### Search among crystals of space group Pm for a set density

Using UPET with PET-OMAD-S, we calculate the density of 14 crystals of space group Pm one by one until one comes to 4.181 g/cm³, within 0.100 g/cm³.

The known mean atomic mass of all candidates is listed in the following table.

| candidate | mean atomic mass (u) |
|---|---|
| Si4GeSnN8 | 30 |
| Al2Ga2Sb3As | 79 |
| AlGa6InP8 | 50 |
| In2AsP | 84 |
| Ti3GeO8 | 29 |
| Sc2NbVSi4 | 43 |
| ScGa2BN4 | 31 |
| Al3SbAs3P | 57 |
| Al2Ga6Sb2AsP5 | 59 |
| Zn2Hg4Te3SeS2 | 122 |
| Al2GaBP2N2 | 28 |
| TiNbMo2Si8 | 46 |
| Co2Sb2SO | 68 |
| Si3Ge2SnC2 | 47 |

Earlier results for crystals of space group Pm show that those with a higher mean atomic mass mostly have a higher density. This guides the choice of candidates.

The first result, for In2AsP, is 5.200 g/cm³. Too high. The next choice is Al2Ga6Sb2AsP5, whose mean atomic mass of 59 u is lower, and its result is 4.384 g/cm³. Linear estimate from the last two results: a mean atomic mass of about 53 u. The nearest remaining candidate, AlGa6InP8 at 50 u, gives 4.035 g/cm³. A straight line through the last two results puts the target at a mean atomic mass of about 54 u. Of the remaining candidates, Al3SbAs3P comes nearest (57 u), and it gives 4.150 g/cm³. That meets the target of 4.181 g/cm³ within the tolerance. The search ends here, after four runs.